**Which of the crystals of space group P3m1 has the wanted transverse speed of sound**

The question is which of 13 crystals of space group P3m1 has a transverse speed of sound of 2.30 km/s, within 0.09 km/s. The transverse speed of sound is calculated with PBEsol in VASP 6.6.1, one candidate at a time. Previous calculations provide the mean nearest-neighbour distance for all candidates, as follows:

| candidate | mean nearest-neighbour distance (Å) |
|---|---|
| Hg6SeS5 | 2.5561 |
| Hf2TaC2N | 2.2346 |
| Al2BSbP2 | 2.2196 |
| In2AsP | 2.5722 |
| InB2SbP2 | 2.1533 |
| Al3CoNiRu | 2.4740 |
| AlIn3SbAs3 | 2.6202 |
| ZnCdNiSn | 2.5152 |
| HgCdTe2 | 2.8171 |
| TaNbN | 2.1525 |
| ZrHfAsC | 2.4207 |
| Zn2Cd2TeSe3 | 2.5303 |
| AlCuIr | 2.5408 |

The choice of candidates rests on earlier results for crystals of space group P3m1: those with a larger mean nearest-neighbour distance mostly have a lower transverse speed of sound.

HgCdTe2 comes first. The calculation gives 1.40 km/s. Since the value is too low, the next choice is AlIn3SbAs3, whose mean nearest-neighbour distance is smaller at 2.6202 Å. The result is 2.17 km/s. The linear estimate from the last two results is a mean nearest-neighbour distance of about 2.5870 Å. The closest remaining candidate is In2AsP, at 2.5722 Å, giving 2.34 km/s. This is the crystal in question. The search is finished after three runs.